This search looks among 10 crystals that contain tin for a density of 4.0 g/cm³, within 0.2 g/cm³, calculating one candidate at a time with PBE in SIESTA. For every candidate, the mean atomic mass is known in advance:

```
candidate,mean atomic mass (u)
Si4Ge5Sn (Imm2),59.42
Ni3CuSn2Bi (Cm),98.00
Sn5Bi (R-3m),133.75
In2Sn5 (C2/m),117.60
Si3Ge2Sn (Cm),58.04
Ni4Cu5Sn3 (P3m1),75.72
Ge3Sn (P3m1),84.15
SiSn (P-3m1),73.40
Nb2VSn (Ama2),88.87
Ni3Au3Sn2 (P-6m2),125.55
```

Earlier results for crystals that contain tin show that those with a higher mean atomic mass mostly have a higher density, and this guides the choice.

First, Sn5Bi is calculated, giving 6.9 g/cm³. Ni3CuSn2Bi follows, as its mean atomic mass of 98.00 u is lower and the last result was too high. The result is 9.1 g/cm³. The result for Ni3CuSn2Bi moved away from the target, against the rule of thumb, so mean atomic mass is not all that counts. The search goes on. Since the result is too high, Si4Ge5Sn is chosen for its lower mean atomic mass (59.42 u). It gives 4.1 g/cm³. The search is complete, since this crystal's result is within the tolerance.